### Finding the strain along [1-100] under uniaxial stress at which HfPt2Se6 (P-3m1) reaches the wanted uniaxial stress

The task was to find, by calculation with PBE+D3(BJ) in VASP, the strain along [1-100] under uniaxial stress at which HfPt2Se6 (P-3m1) has a uniaxial stress of -1.1 GPa within 0.1 GPa. I should say that runs are possible at -1, -0.5, +0.5 and +1 % and at nothing in between.

The first run, at -0.5 %, gave -0.6 GPa. Up to now the value is too high. It is known that more stretching needs more tensile stress. Following that, the search moves on to -1 %, where the result is -1.2 GPa. This result is close enough to -1.1 GPa, so no further runs are needed. The search took two runs in total.